### AlGa3In2As6 (P3m1): finding the biaxial strain in the (0001) plane that gives a chosen mean nearest-neighbour distance

We seek the biaxial strain in the (0001) plane at which the mean nearest-neighbour distance of AlGa3In2As6 (P3m1) comes to 2.4829 Å, within 0.0005 Å. Each run is a calculation with PBEsol in GPAW. Only the settings -0.5, 0, +0.5 and +1 % can be computed.

The search starts at 0 %, where the value is 2.4862 Å.

The current value is too high. Since stretching a crystal usually moves its atoms apart, the setting should move accordingly. The next run uses -0.5 %. Its value is 2.4829 Å. The result falls within the tolerance around the target. The search is complete after two runs.